At which share of Mg replaced by Cd does the mean nearest-neighbour distance of MgO (rock salt) reach 2.3484 Å, within 0.0100 Å? Calculations with SevenNet-l3i5 in SevenNet answer this. We can compute results at 0, 25, 50, 75 and 100 %, and at no other setting.

The search begins at 50 %, with a result of 2.2888 Å. The result falls short of the target. We need a second point to find the direction. At 25 % we get 2.2238 Å.

By a linear estimate from the last two runs, the target lies near 73 %. The closest setting is 75 %. Its result is 2.3462 Å. This matches the target within the tolerance, so the search ends after three runs.

The following table gives every run, in the order of calculation.

```
share replaced (%)  mean nearest-neighbour distance (Å)
50                                               2.2888
25                                               2.2238
75                                               2.3462
```